Na3Sb (P6_3/mmc): finding the strain along [1-100] under uniaxial stress that gives the wanted volume per atom

This report tracks a search: we vary the strain along [1-100] under uniaxial stress for Na3Sb (P6_3/mmc) until its volume per atom reaches 30.27 Å³ within 0.03 Å³, calculating with vdW-DF-cx in SIESTA 5.4.2. We restrict the search to 0, +1, +2 and +3 %, since the setup allows runs at these settings only.

At 0 %, the first calculation yields 29.93 Å³.

The result so far is too low. Since stretching a crystal usually gives it more volume, the search moves to +1 %, which gives 30.13 Å³.

By a linear estimate, the target lies at about +1.7 %. The run at +2 %, the nearest available setting, gives 30.29 Å³.

This lies within the tolerance, and the search closes after three runs.